Using PET-MAD-S 1.6 in UPET, I searched for the share of Si replaced by Sn at which SiGe (zinc blende) has a lattice parameter a of 5.677 Å, within 0.030 Å. Settings other than 0, 25, 50, 75 and 100 % could not be run, so only those values are covered.

Starting at 100 %, the result is 6.150 Å.

With the first run at the end of the range already too high, the search could only move one way. Running 50 % gave 5.838 Å.

A straight line through the last two runs reaches the target at about 24 %. The nearest available setting is 25 %, which gives 5.695 Å.

With that, the target is met within tolerance and no further runs are needed.